Calculations with PBEsol, carried out in the unnamed code, are used to find the biaxial strain in the (0001) plane that brings the in-plane stress of Li3LaBi2 (P-3m1) to −0.98 GPa, within 0.20 GPa. Runs exist for -2, -1, +1 and +2 % only.

At −2 %, the starting point, the result is −1.92 GPa.

At this point the value is too low. From physics, more stretching needs more tensile stress, so −1 % comes next, with a result of −0.93 GPa. That result meets the target of −0.98 GPa within the tolerance, so no further runs are needed.